The band gap of ZrHfO4 (P-4m2) as a function of biaxial strain in the (001) plane: search for the target value

The biaxial strain in the (001) plane at which the band gap of ZrHfO4 (P-4m2) reaches 5.615 eV within 0.040 eV is sought. It is determined by HSE06+D3(BJ) calculations with the unnamed plane-wave code. Prior to these calculations, the structures had been relaxed with LDA. Calculations can be carried out only at 0, +0.8, +1.6 and +2.4 %.

The first run, at 0 %, gives 5.949 eV. A result above the target was obtained at the very first setting, which lay at one end of the range. Only one direction was therefore left open, and +0.8 % was run next, giving 5.865 eV.

The last step went the right way but not far enough, so +2.4 % is tried next. It gives 5.498 eV. From a straight line through the last two results, the target is expected at about +1.89 %. The run at +1.6 %, the nearest possible, gives 5.680 eV. No setting meets the target. The target of 5.615 eV lies between the results for the neighbouring settings +1.6 % and +2.4 %, but neither result is within the tolerance. The closest is +1.6 %, with 5.680 eV. A straight-line interpolation between the two reaches the target at about +1.89 %.